Finding the biaxial strain in the (10-10) plane that gives La2Al3Ga3Pd4 (P6/mmm) a chosen density

The question now is at which biaxial strain in the (10-10) plane the density of La2Al3Ga3Pd4 (P6/mmm) reaches 7.360 g/cm³, to within 0.020 g/cm³. I answer it with PET-OMat-S calculations in UPET. The runs I have available cover -1, 0, +1 and +2 % and nothing in between.

The first run, at 0 %, gives 7.317 g/cm³. The value so far is too low. Since stretching a crystal usually lowers its density, I move to -1 %, which gives 7.400 g/cm³. No available setting works here. The target of 7.360 g/cm³ falls between the results of the neighbours -1 % and 0 %, and neither is within the tolerance. The closest is -1 % at 7.400 g/cm³. Interpolating linearly, I would expect the target at roughly -0.5 %.